The lattice parameter a of TiGe2O6 (C222) is to be brought to 5.13 Å, within 0.02 Å, by choice of the pressure. Runs at several settings are calculated with PET-OMat-S in UPET 0.3.1. Runs may be carried out at 0, 2.5, 5 and 7.5 GPa, and at no other settings.

A first run at 0 GPa gives 5.44 Å. It is known that pressure usually shortens the lattice parameters. With the current value too high, the search was therefore moved to 2.5 GPa, which gave 5.36 Å. The linear estimate from the last two runs is about 9.7 GPa. At 7.5 GPa, the closest setting available, 5.13 Å is obtained. The target of 5.13 Å is reached within the tolerance. No further settings were tried.

All runs described above are listed in the table below, in the order in which they were carried out.

```
pressure (GPa),a (Å)
0,5.44
2.5,5.36
7.5,5.13
```